### Mean nearest-neighbour distance among crystals that contain arsenic

We calculate the mean nearest-neighbour distance of 12 crystals that contain arsenic one after the other with PBEsol in VASP 6.6.1, until a value lies within 0.030 Å of 2.465 Å. Already available is the mean atomic mass of every candidate, as shown below.

| candidate | structure | mean atomic mass (u) |
|---|---|---|
| AlGa2AsN2 | Pm | 44.9 |
| In3AsO6 | R3 | 51.5 |
| AlTlAsP | Pmm2 | 84.3 |
| SrZnAsF | P4/nmm | 61.7 |
| Al3Ga2Sb3As2 | R3m | 73.6 |
| Ga2In2AsP3 | Fmm2 | 67.1 |
| In6SbAs5 | P31m | 98.8 |
| In7Sb5As2 | R3m | 111.6 |
| SrCd2As2 | R-3m | 92.5 |
| Na6Mn2AsPC2O14 | Pm | 23.1 |
| Al4GaSb2AsP2 | C2 | 55.8 |
| As2Se5 | Fdd2 | 77.8 |

Earlier results show a trend for crystals that contain arsenic. Those whose mean atomic mass is higher mostly have a larger mean nearest-neighbour distance, and this guides the selection.

The search begins with AlGa2AsN2, which gives 1.998 Å.

Since the value is below the target, the next candidate has a higher mean atomic mass: AlTlAsP at 84.3 u, giving 2.466 Å.

With this result the crystal in question is found, after two runs.